### Search over biaxial strain in the (001) plane for a target minimum direct gap in TaAgO3 (cubic perovskite)

Calculations with PBEsol in GPAW were used to establish at which biaxial strain in the (001) plane the minimum direct gap of TaAgO3 (cubic perovskite) comes to 2.03 eV, with a tolerance of 0.01 eV. No settings other than 0, +1.5, +3 and +4.5 % are accessible in the calculations.

Starting at 0 % gave 2.13 eV. The first run was made at the extreme end of the available settings, and its result was too high. Only settings on one side therefore remain, and +3 % was taken next. It gave 1.95 eV.

A linear estimate from the last two results places the target near +1.7 %. The closest available setting is +1.5 %, which gave 2.04 eV. The required value of 2.03 eV is reproduced within the tolerance. No further settings were tried.